Finding the strain along [1-100] under uniaxial stress at which WMo3N4 (P-3m1) reaches a target density

This section asks which strain along [1-100] under uniaxial stress gives WMo3N4 (P-3m1) a density of 11.339 g/cm³, within 0.010 g/cm³, and answers it with LDA calculations in Quantum ESPRESSO. Calculations can be done at -2, -1, 0, +1 and +2 % and at no other setting.

The first value, obtained at -1 %, is 11.393 g/cm³. It is known that stretching a crystal usually lowers its density. With the current value too high, the search continues at +1 %, which yields 11.285 g/cm³.

The last two runs, joined by a straight line, point to about 0.0 %. At 0 %, the nearest setting available, the result is 11.339 g/cm³. With this value the target of 11.339 g/cm³ is met, and no further run is needed.